## Finding the biaxial strain in the (010) plane at which TaVO5 (P2_1/m) reaches a given band gap

Problem: find the biaxial strain in the (010) plane for which the band gap of TaVO5 (P2_1/m) equals 1.55 eV within a tolerance of 0.02 eV. Calculations use PBEsol in VASP 6.6.1. Consider only -3, -1.5, 0, +1.5 and +3 %, since runs at any other setting are not possible here.

A first calculation at +3 % gives 1.67 eV. The first value is too high, and it was obtained at an end of the range. Only one direction is left. Setting 0 % gives 1.54 eV. This meets the target of 1.55 eV within the tolerance. The search ends after two runs.